### Tuning the lattice parameter b of MgZn2SnO4 (C2/m) by pressure

To establish the pressure at which the lattice parameter b of MgZn2SnO4 (C2/m) equaled 3.042 Å to within 0.002 Å, a series of PBE+D3(BJ) calculations was run in SIESTA. Only the settings 0, 4, 8 and 12 GPa were available for the calculations.

We started at 8 GPa and obtained 3.049 Å.

The next step followed from the fact that pressure usually shortens the lattice parameters. Given that the value so far was too high, 12 GPa was evaluated and produced 3.038 Å.

Although the target of 3.042 Å lay between the results for the neighbouring settings 8 GPa and 12 GPa, neither was within the tolerance, and the search therefore found no suitable setting. The best result was 3.038 Å, for 12 GPa. Interpolating linearly between the two gave an estimate of about 10.5 GPa.